Among 12 crystals of two elements, we look for one whose Young's modulus comes to 252.85 GPa, allowing 20.00 GPa either way. We calculate the Young's modulus with rev-vdW-DF2 in CP2K 2026.2, one crystal at a time. Here are the candidates together with their volumes per atom, taken from earlier calculations.

```
candidate	volume per atom (Å³)
CaTe (rock salt)	32.13
GeSn (zinc blende)	30.33
AlAs (wurtzite)	23.48
InS (P6_3/mmc)	26.98
InSb (zinc blende)	36.60
WO3 (P4/nmm)	13.91
TaB2 (P6/mmm)	9.11
BN (zinc blende)	5.95
ZrC (rock salt)	12.89
ScN (rock salt)	11.36
Sb2S3 (R-3m)	24.63
WO2 (fluorite)	9.84
```

Earlier results for crystals of two elements show that those with a larger volume per atom mostly have a lower Young's modulus. We can use this to guide our choice among the candidates.

Our first choice is ZrC, and the calculation gives 408.71 GPa.

Since the value exceeds the target, the next candidate should have a larger volume per atom. The calculation for AlAs, whose volume per atom is 23.48 Å³, gives 98.02 GPa.

Since the value is too low, a crystal with a smaller volume per atom is chosen next. This is WO3, with 13.91 Å³, and it gives 245.97 GPa.

Because this result is within the tolerance, this crystal is the one we were looking for.